Tuning the density of Nb (bcc) by share of Nb replaced by Ag

For Nb (bcc), the share of Nb replaced by Ag is sought at which the density equals 8.82 g/cm³ to within 0.09 g/cm³. The calculations employ PBEsol and were run in VASP. Calculations can be carried out only at the following settings: 0, 25, 50, 75 and 100 %.

The initial run was made at 100 % and produced 10.69 g/cm³. The first run used the setting at one end of the range, and its value came out too high. That leaves only the settings on one side, so 75 % is tried next. It gives 10.31 g/cm³. As the last step did not go far enough, though in the right direction, the next setting was 25 %. It produced 9.26 g/cm³. A linear estimate from the last two results places the target at about 4 %. The run was made at 0 %, the closest setting available, and yielded 8.84 g/cm³. This lies within the tolerance of the target, and the search is concluded after four runs.